**Crystal selection by band gap among crystals that contain scandium**

Using GPAW 26.7.0 and LDA, the band gap is calculated for candidates from a set of 15 crystals that contain scandium, one at a time, until a value within 0.2 eV of 3.7 eV is found. Earlier calculations give the following values of volume per atom for the candidates.

| candidate | structure | volume per atom (Å³) |
|---|---|---|
| Sc2BrNF2 | P-6m2 | 13.9 |
| Sc3Rh2Ru | P-3m1 | 15.6 |
| ScAlMgO4 | Imma | 10.4 |
| ScGaAsP | R3m | 23.6 |
| ScAlCdAg | F-43m | 17.6 |
| MgSc4ZnO8 | F-43m | 11.4 |
| ScAlCdCu | F-43m | 16.1 |
| ScPd3 | Cu3Au type | 14.9 |
| Y3ScGa2N6 | C2/m | 11.8 |
| ScInAg2 | Heusler | 17.9 |
| MgSc2S4 | spinel | 20.5 |
| ScInO3 | R-3 | 11.7 |
| Sc2TiSiO7 | Cm | 11.9 |
| ScAuSn | half-Heusler | 21.4 |
| Sc3AlC | Pm-3m | 17.3 |

Among crystals that contain scandium, a larger volume per atom has mostly gone with a smaller band gap in earlier results. The next candidate is chosen on this basis.

1. The search begins with ScAlCdCu, which gives 0.0 eV.
2. The value is too low. ScAlMgO4, with its smaller volume per atom of 10.4 Å³, is calculated next and yields 4.3 eV.
3. Assuming a linear relation between the last two points gives 11.2 Å³. The remaining candidate closest to this in volume per atom is MgSc4ZnO8 (11.4 Å³). Its value is 3.6 eV.

The search is complete: the crystal sought has been identified after three runs.